The search is for a crystal among 12 crystals that contain aluminium whose minimum direct gap is 4.95 eV within 0.20 eV. Calculations with GLLB-SC in GPAW 26.7.0 are done for one candidate at a time. The crystal structures had been relaxed beforehand with r2SCAN, a different method from the one used here.

The mean atomic mass is already known for every candidate and is listed below.

| candidate | structure | mean atomic mass (u) |
|---|---|---|
| Al2GaN3 | I4/mmm | 28 |
| Al2InSb3 | I-4m2 | 89 |
| YAl3O6 | C2/m | 27 |
| Al2Ga3Sb5 | Imm2 | 87 |
| Al2CdS4 | I-4 | 42 |
| Al2AsP | P3m1 | 40 |
| AlB2N3 | Cmc2_1 | 15 |
| AlInHgTe2S2 | C2 | 95 |
| AlGa2P3 | I-4m2 | 43 |
| ZnAlInTe2S2 | C2 | 75 |
| Na3AlP2 | Ibam | 26 |
| GaAl3As4 | P-43m | 56 |

Previous results on crystals that contain aluminium were used as a guide. For these, a higher mean atomic mass has mostly been accompanied by a smaller minimum direct gap.

AlGa2P3 was calculated first and gives 2.85 eV. This is too low, so a crystal with a lower mean atomic mass is taken next: AlB2N3, with a mean atomic mass of 15 u. It gives 7.21 eV. The linear estimate based on the last two points gives a mean atomic mass of about 30 u. Among the candidates not yet calculated, Al2GaN3 is closest at 28 u. It gives 5.02 eV. The result lies within tolerance, so this is the crystal being searched for.